This section determines the share of Au replaced by Ga that brings the lattice parameter c of AuSn (NiAs type) to 5.56 Å, to within 0.01 Å, using HISS as implemented in the unnamed code. Calculations are available only at the settings 0, 6.25, 12.5 and 25 %.

The first run, at 25 %, gives 5.33 Å. The result of the first run, made at an end of the range, is too low. Only settings on one side are left, and 6.25 % comes next, giving 5.52 Å. A linear estimate from the last two results places the target near 2.3 %. The closest setting that can be used is 0 %, and it yields 5.56 Å. The result falls within the tolerance, which ends the search after three runs.